Using LDA in GPAW 26.7.0, I searched for the biaxial strain in the (001) plane at which YAl3O6 (C2/m) has a band gap of 4.82 eV, within 0.02 eV. The structures used here were relaxed beforehand with r2SCAN. I can only run the calculation at the following settings: -3.6, -2.4, -1.2 and 0 %.

A first calculation at -1.2 % gives 4.67 eV.

Since the result is too low and one run cannot show the direction, I ran a second calculation at -2.4 %. The result is 4.78 eV.

The last step went the right way but not far enough, so I ran -3.6 %, further on. It gives 4.82 eV.

With 4.82 eV at -3.6 %, the target is met after three runs.